The goal here is to find, among 13 crystals of space group R-3m, a crystal with a minimum direct gap of 2.5 eV, within 0.2 eV. Each candidate is calculated separately with B3LYP in VASP 6.6.1. Before these calculations, the structures had been relaxed with another method, PBEsol. The following table shows the known mean atomic mass of each candidate.

| candidate | mean atomic mass (u) |
|---|---|
| ScInN2 | 47 |
| CsCdCl3 | 70 |
| RbBiSe2 | 113 |
| K4ZnP2 | 41 |
| NaInF4 | 36 |
| YCuO2 | 46 |
| K3Cu3Sb2 | 69 |
| CdPb3Te4 | 156 |
| YInN2 | 58 |
| CsMgCl3 | 53 |
| AlCuO2 | 31 |
| Pb2TeS | 144 |
| SrCaF4 | 34 |

In earlier results for crystals of space group R-3m, the mean atomic mass and the minimum direct gap mostly move in opposite directions, so a higher mean atomic mass points to a smaller minimum direct gap. This guides the choice.

The search starts with YInN2, which gives 3.5 eV.

Since the result is above the target, we look for a higher mean atomic mass. CsCdCl3, at 70 u, gives 4.9 eV.

The result for CsCdCl3 moved away from the target, against the rule of thumb. So the mean atomic mass is not all that counts. The search goes on. Since the result is above the target, we look for a higher mean atomic mass. RbBiSe2, at 113 u, gives 2.5 eV.

This crystal is the one we were looking for, so the search ends after three runs.